This search looked for the strain along [010] under uniaxial stress that gave Cu6SiSn (Pmm2) a volume per atom of 12.744 Å³, within 0.008 Å³. The volume per atom was calculated with PET-OMAD-S, using UPET. Because runs were possible at -1.2, 0, +1.2 and +2.4 % only, the search was restricted to this set of settings.

At 0 %, the first calculation gave 12.690 Å³. At this point the value was too low. From physics, stretching a crystal usually gives it more volume. Following this, +2.4 % was run next and gave 12.766 Å³. A linear estimate based on the last two runs gave about +1.7 %. The run at the nearest available setting, +1.2 %, gave 12.727 Å³. In the end no available setting worked. The target, 12.744 Å³, was between the values from +1.2 % and +2.4 %, and both missed the tolerance. The best of these was +1.2 % at 12.727 Å³. A linear fit between the two results suggested about +1.7 %.